Which share of Se replaced by Te gives Bi2Sb2Se3S3 (R3m) a lattice parameter b of 4.1421 Å, within 0.0070 Å? Runs with PET-OMat-S+D3(BJ) in UPET settle it. The available settings are 0, 16.7, 50, 83.3 and 100 %, and no others can be run.

A run at 16.7 % yields 4.0487 Å.

This falls short of the target. To find the direction, a second run is made at 50 %. The result is 4.0953 Å.

The last two results, joined by a straight line, hit the target at about 83 %. A run at 83.3 %, the nearest setting, gives 4.1387 Å.

The target is met at 83.3 %, with 4.1387 Å.